Target: a minimum direct gap of 3.1 eV, within 0.1 eV, among 11 crystals that contain aluminium. Candidates are run one by one with r2SCAN in VASP 6.6.1. The structures used here were relaxed with LDA in advance. The mean atomic mass of each candidate is already known:

```
candidate,mean atomic mass (u)
NbAlO4 (P-4m2),30.65
Al2Ga2InN5 (R3m),37.83
AlGaSbAs (P3m1),73.35
La2ScAlO6 (R-3),44.58
Y6ScAlN8 (C2/m),44.84
AlGa4As3P2 (R3m),59.26
AlGaO3 (C2/m),28.94
NbAlPb2O6 (Pmm2),63.03
Al2Ga3As2P3 (R3m),50.59
AlGaIn2As4 (R3m),78.25
AlInSe3 (P6_3/mmc),75.74
```

Among crystals that contain aluminium, a higher mean atomic mass has mostly gone with a smaller minimum direct gap in earlier results, and the choice follows this.

Calculated first, AlGa4As3P2 has a minimum direct gap of 1.5 eV.

Below the target. A lower mean atomic mass is tried with Al2Ga2InN5 (37.83 u), which gives 3.1 eV.

This crystal is the one looked for, found after two runs.